Target: a band gap of 5.893 eV ± 0.200 eV, among 14 crystals of space group P1. Each band gap is calculated individually with MS2 in VASP. Structures come from an earlier relaxation with PBEsol. For all candidates, the mean atomic mass is known in advance:

```json
[
  {"candidate": "Y2Sc2InN5", "mean atomic mass (u)": 45},
  {"candidate": "TaNbSb2", "mean atomic mass (u)": 129},
  {"candidate": "K2Li8TaNbO10", "mean atomic mass (u)": 26},
  {"candidate": "BPO4", "mean atomic mass (u)": 18},
  {"candidate": "Al3GaB2N6", "mean atomic mass (u)": 21},
  {"candidate": "Al3InB2N6", "mean atomic mass (u)": 25},
  {"candidate": "Ge6Te5S", "mean atomic mass (u)": 92},
  {"candidate": "ScAl3B2N6", "mean atomic mass (u)": 19},
  {"candidate": "ZrW3O8", "mean atomic mass (u)": 64},
  {"candidate": "ZrTi3O8", "mean atomic mass (u)": 30},
  {"candidate": "SiO2", "mean atomic mass (u)": 20},
  {"candidate": "Sn2Sb2Te5", "mean atomic mass (u)": 124},
  {"candidate": "ZrHf3O8", "mean atomic mass (u)": 63},
  {"candidate": "Rb2Au2IBr5", "mean atomic mass (u)": 109}
]
```

In earlier results for crystals of space group P1, the band gap is mostly smaller where the mean atomic mass is higher. The search relies on this within these crystals. We start with ZrHf3O8. Its band gap comes out as 4.101 eV. Below the target, so the search turns to a lower mean atomic mass. ZrTi3O8, at 30 u, yields 2.905 eV. Contrary to the rule of thumb, ZrTi3O8 moved the result away from the target. The mean atomic mass alone does not decide. Since the value is too low, we choose BPO4, whose mean atomic mass is lower at 18 u. The result is 6.012 eV. With this result, the sought crystal is found and the search is complete.